**Selecting from crystals of four elements by minimum direct gap**

The task is to find a crystal with a minimum direct gap of 4.2 eV, within 0.1 eV, among 12 crystals of four elements. The minimum direct gap of each candidate is computed separately with PBEsol in Quantum ESPRESSO.

Values of formation energy for the candidates, known from earlier calculations, are given in the table.

| candidate | structure | formation energy (eV/atom) |
|---|---|---|
| Zn3Cd3Te5S | P3m1 | −0.392 |
| AlGa6As4P3 | R3m | −0.359 |
| NaTi2BiO6 | P4mm | −2.496 |
| ScAlIn2N4 | I-4m2 | −0.663 |
| Mg2ZnCd4Se7 | R3m | −0.747 |
| YScAl2N4 | C2/m | −1.515 |
| ZnCd2HgTe4 | P-4m2 | −0.297 |
| Li4YNbN4 | P2/m | −1.052 |
| YAl3Ga2N6 | Cm | −1.208 |
| ScAlGa2N4 | P-4m2 | −1.050 |
| NaLa2TaO6 | P2_1/c | −3.147 |
| Mg2ZnCdS4 | P4mm | −0.995 |

Earlier results for crystals of four elements show that those with a higher formation energy mostly have a smaller minimum direct gap. This guides the choice of the next candidate.

The first run concerns ScAlGa2N4 and gives 2.5 eV. The result falls short of the target. We therefore choose NaTi2BiO6, whose formation energy is lower (−2.496 eV/atom), and obtain 2.4 eV. This departs from the rule of thumb, since the result for NaTi2BiO6 moved away from the target. The formation energy is not all that counts. The search continues. Since the value is too low, we choose NaLa2TaO6, whose formation energy is lower at −3.147 eV/atom. The result is 4.2 eV. This is the required crystal. The search took three runs.